### Screening crystals of two elements for a target density

Using Quantum ESPRESSO 7.5 with LDA, 17 crystals of two elements are screened one at a time for a density of 14.8 g/cm³, within 0.5 g/cm³.

The mean atomic mass of every candidate is already known and is listed below.

```
candidate           mean atomic mass (u)
ZnSe (zinc blende)                  72.2
TaN (P-62m)                         97.5
Co2Pd (CdI2 type)                   74.8
BSb (P6_3/mmc)                      66.3
Ga4C (Pm-3m)                        58.2
GaAs (zinc blende)                  72.3
CuBr (zinc blende)                  71.7
Sn2O (CdI2 type)                    84.5
RuSe2 (CdI2 type)                   86.3
SiO2 (I-42d)                        20.0
CrP (rock salt)                     41.5
GeO2 (Fd-3m)                        34.9
VN (rock salt)                      32.5
GaFe (CsCl type)                    62.8
Cu3Sn (Fm-3m)                       77.3
CaTe (rock salt)                    83.8
MnPt3 (Cu3Au type)                 160.0
```

Within crystals of two elements, the mean atomic mass and the density have tended to rise together: those with a higher mean atomic mass mostly have a higher density. This informs the choice.

Run 1: CuBr, with 5.7 g/cm³. That is too low, so a crystal with a higher mean atomic mass is next: MnPt3, with a mean atomic mass of 160.0 u. It gives 18.8 g/cm³. Too high. Moving to a lower mean atomic mass, the next candidate is TaN (97.5 u), which gives 14.8 g/cm³. This is the crystal the search was looking for, so it ends here.